Which of these 17 films that contain oxygen has an ionisation energy of 7.957 eV? We accept anything within 0.200 eV and check candidates one by one with PBE calculations in VASP. Here is the mean nearest-neighbour distance for each candidate, known from earlier calculations:

| candidate | crystal structure | film | mean nearest-neighbour distance (Å) |
|---|---|---|---|
| Y2Si2SO6(110) | – | 11 Å, S at the surface | 1.7751 |
| SiO2(001) | P4_12_12 | 7.1 Å | 1.5890 |
| Zn4S3O(10-10) | – | 13 Å, O at the surface | 2.1955 |
| Y2SeO2(11-20) | P-3m1 | 5.8 Å | 2.3451 |
| Si2SeC2O7(010) | – | 8 Å, Se at the surface | 1.4718 |
| Al2O3(0001) | R-3c | 8.8 Å | 1.8067 |
| TeO3(11-20) | R-3c | 10.1 Å | 1.9147 |
| MgO(0001) | P6_3/mmc | 8.5 Å | 2.0309 |
| Sr2SO(11-20) | R-3m | 5.9 Å | 2.5909 |
| HfTiO4(001) | P2_1/c | 5.2 Å | 1.8658 |
| Lu2O3(0001) | P-3m1 | 5.8 Å | 2.2290 |
| Zn2CdO3(11-20) | P3m1 | 10.1 Å | 1.9884 |
| Au2O3(010) | Fdd2 | 6.5 Å | 1.9816 |
| Sr2ZrTiO6(100) | I4/m | 5.7 Å | 2.0270 |
| Lu2Si2O7(110) | C2/m | 16.0 Å | 1.7438 |
| AlInCdO4(11-20) | R3m | 6.7 Å | 1.9789 |
| ZrSiO4(100) | I-4m2 | 7.5 Å | 1.8102 |

To choose the next candidate, we lean on earlier results for films that contain oxygen, which show that those with a larger mean nearest-neighbour distance mostly have a lower ionisation energy.

1. First up is AlInCdO4(11-20), with an ionisation energy of 6.047 eV.
2. With the value below the target, SiO2(001) is tried next for its smaller mean nearest-neighbour distance of 1.5890 Å. The result is 8.086 eV.

This is the crystal we were looking for, so the search ends here.